This search covers 11 crystals that contain vanadium. The goal is an elastic constant C44 of 195.88 GPa within 6.00 GPa, and we calculate candidates one at a time using PET-OMAD-S in UPET 0.3.1. Below is the formation energy of each candidate, as found in earlier calculations.

```
candidate  structure  formation energy (eV/atom)
ZrTiVN3         I4mm                       −1.63
Ti4VC5          R-3m                       −0.86
Ti3V3GaGe         R3                       −0.32
HfVWC2           R3m                       −0.47
Ti3VC2N2        R-3m                       −1.38
TaVN          P4/nmm                       −1.02
Ta2V3MoC6       P3m1                       −0.46
TaVC2         P4/mmm                       −0.56
V3Sn           Pm-3n                       −0.11
ZrVCN            R3m                       −1.10
V2Al          I4/mmm                       −0.14
```

Past results for crystals that contain vanadium point the way: a higher formation energy has mostly come with a lower elastic constant C44, and the choice follows from that.

First up is HfVWC2, with an elastic constant C44 of 107.97 GPa. Too low a value calls for a lower formation energy. The candidate Ti3VC2N2, with −1.38 eV/atom, is calculated next and gives 198.84 GPa. This crystal meets the requirement, which finishes the search after two runs.